Aim: find the strain along [100] under uniaxial stress at which CuInS2 (P-4m2) has a uniaxial stress of −1.10 GPa (tolerance 0.20 GPa). Method: PBEsol, run in the unnamed plane-wave code. Calculations are limited to the settings -2, -1, +1 and +2 %.

At −2 % the result is −1.62 GPa. As the value is too low and more stretching needs more tensile stress, the search moves to −1 %. This gives −0.80 GPa. Result: no setting found. −2 % and −1 % bracket the target of −1.10 GPa but both miss it by more than the tolerance, and no setting lies between them. Best is −1 % (−0.80 GPa). Linear estimate for the target: about −1.4 %.